### Density of Al3FeCo4 (P4/mmm) as a function of biaxial strain in the (100) plane

This search finds the biaxial strain in the (100) plane that brings the density of Al3FeCo4 (P4/mmm) to 6.508 g/cm³, with a tolerance of 0.010 g/cm³. All runs were done with PBE in GPAW. Keep in mind that the calculations are available at 0, +1, +2 and +3 % and at no other settings.

Run 1 is at 0 % and yields 6.626 g/cm³.

At this point the result is too high. It is known that stretching a crystal usually lowers its density. Following that, the next run uses +1 %, and the value there is 6.568 g/cm³.

Drawing a straight line through the last two results, the target falls at about +2.0 %. The nearest setting we can use is +2 %. It gives 6.501 g/cm³.

That result is close enough to the target, and the search ends.